In this exercise I search 8 crystals that contain iridium for a formation energy of -0.786 eV/atom, within 0.040 eV/atom, calculating one candidate at a time with SevenNet-0 in SevenNet 0.13.0.

Before starting, I list the mean nearest-neighbour distance of the candidates, which earlier calculations have already provided.

\begin{tabular}{lrr}
\hline
candidate & structure & mean nearest-neighbour distance (Å) \\
\hline
Co2RhIr & R-3m & 2.573 \\
IrRu & WC type & 2.697 \\
LaMnFeIr2As12 & P-1 & 2.436 \\
LiInIr4O8 & F-43m & 2.088 \\
Ni3Pd2Pt2IrSi4 & Pm & 2.351 \\
CoNiIrSi6 & P3m1 & 2.330 \\
In6IrSi2O8 & Fm-3m & 2.001 \\
Al2RhIr & P4/mmm & 2.605 \\
\hline
\end{tabular}

I choose the candidates using a trend from earlier results: among crystals that contain iridium, the formation energy is mostly higher where the mean nearest-neighbour distance is larger. I start with In6IrSi2O8. The calculation gives -1.623 eV/atom. Since the value is too low, I move to Ni3Pd2Pt2IrSi4, whose mean nearest-neighbour distance is larger at 2.351 Å. The result is -0.626 eV/atom. A straight line through the last two results puts the target at a mean nearest-neighbour distance of about 2.295 Å. Of the candidates left, CoNiIrSi6 comes nearest (2.330 Å), and it gives -0.452 eV/atom. The result for CoNiIrSi6 moved away from the target, against the rule of thumb, so mean nearest-neighbour distance is not all that counts. I continue the search. I need a lower value, so I go to a crystal with a smaller mean nearest-neighbour distance. For LiInIr4O8, with 2.088 Å, I get -0.777 eV/atom. With this result I have found the crystal I was looking for.